Selection of a crystal from crystals that contain titanium for a set formation energy

Among 11 crystals that contain titanium, a crystal with a formation energy of -0.5892 eV/atom, to within 0.1000 eV/atom, was sought. Candidates were calculated one after another with PBE, using Quantum ESPRESSO 7.5. The table below gives the mean nearest-neighbour distance of every candidate, as known from previous calculations.

| candidate | structure | mean nearest-neighbour distance (Å) |
|---|---|---|
| RbNaTiF6 | F-43m | 2.068 |
| CaLa2TiO6 | R-3 | 2.095 |
| Ca2TiMoO6 | Fm-3m | 2.120 |
| Hf3TiN4 | Pm-3m | 2.243 |
| ZrHfTi6N8 | P2/m | 2.152 |
| HfTi2CN2 | I4mm | 2.121 |
| TiSn2O6 | C222 | 1.875 |
| TiV2W3N6 | Imm2 | 2.129 |
| ZrTiC2 | P-6m2 | 2.090 |
| HfTi2Ni3Sn3 | Imm2 | 2.569 |
| ZrTi3Si4 | Pmm2 | 2.621 |

In earlier results for crystals that contain titanium, crystals whose mean nearest-neighbour distance was larger mostly also had a higher formation energy. Candidates were chosen with this in mind. Starting with ZrTiC2, the calculation gave -0.7480 eV/atom. The value lay below the target, so the search moved to a larger mean nearest-neighbour distance. For HfTi2CN2, with 2.121 Å, the calculation gave -1.4879 eV/atom. Against the expected tendency, HfTi2CN2 gave a value further from the target, so the mean nearest-neighbour distance could not account for everything. Being too low, the result led to the choice of Hf3TiN4, a crystal with a larger mean nearest-neighbour distance of 2.243 Å, which yielded -1.7156 eV/atom. Contrary to the rule of thumb, the calculation for Hf3TiN4 led away from the target. The mean nearest-neighbour distance was therefore not a complete guide. To raise the result, a candidate with a larger mean nearest-neighbour distance was selected, namely HfTi2Ni3Sn3 (2.569 Å). It gave -0.5501 eV/atom. This crystal satisfied the requirement of -0.5892 eV/atom, and the search closed after four runs.